In this example we had 13 crystals of space group P4/mmm and wanted to find one with a transverse speed of sound of 3.977 km/s, within 0.100 km/s. We calculated the transverse speed of sound with PET-OMAD-S in UPET, one candidate at a time. For each candidate, the mean nearest-neighbour distance was available from earlier calculations, and we gathered these values into the table below.

```
candidate,mean nearest-neighbour distance (Å)
ZrVC2,2.1959
SbSe3,2.7657
Ta2SiC,2.3910
WMoS6,2.3157
YAl2InAs4,2.7282
GaAlN2,2.0703
NiCu2Hg,2.6237
ZnPd,2.6256
La2SbAs,3.1566
VWSi2Ge2,2.5599
K2PtBr4,2.7034
NaSc2HgTe4,2.9769
K2PdBr4,2.7033
```

Among crystals of space group P4/mmm, a larger mean nearest-neighbour distance had mostly gone together with a lower transverse speed of sound in earlier results. This pattern helped us decide which candidate to try.

We started with La2SbAs. Its transverse speed of sound was 1.420 km/s.

The last value was too low, so we looked for a smaller mean nearest-neighbour distance. With 2.5599 Å, VWSi2Ge2 fit, and it gave 3.956 km/s.

This was the crystal we had been looking for, so the search stopped here.